**Looking through crystals of two elements for the right minimum direct gap**

We have 8 crystals of two elements and want one whose minimum direct gap is 2.071 eV, give or take 0.100 eV. The minimum direct gap is calculated with VASP 6.6.1 at the BLYP level, one crystal at a time. Earlier calculations provide the following values of the formation energy for the candidates.

```
candidate  structure  formation energy (eV/atom)
SiO2          rutile                       -2.57
SiGe            P3m1                        0.03
SiO2          P6_222                       -2.88
SiO2          C222_1                       -2.90
Mg2C3           C2/m                       -0.09
Al4C3           R-3m                       -0.40
SiO2        fluorite                       -1.46
SiO2          P3_221                       -2.88
```

In earlier results for crystals of two elements, the formation energy and the minimum direct gap mostly move in opposite directions, with a higher formation energy going with a smaller minimum direct gap. This tells us which candidate to pick.

We begin with SiO2 (P6_222), which gives a minimum direct gap of 5.686 eV. That is too high, so we pick a crystal with a higher formation energy: Mg2C3, whose formation energy is -0.09 eV/atom. It gives 2.108 eV. That is within the tolerance. Mg2C3 has the required value, 2.108 eV, found in two runs.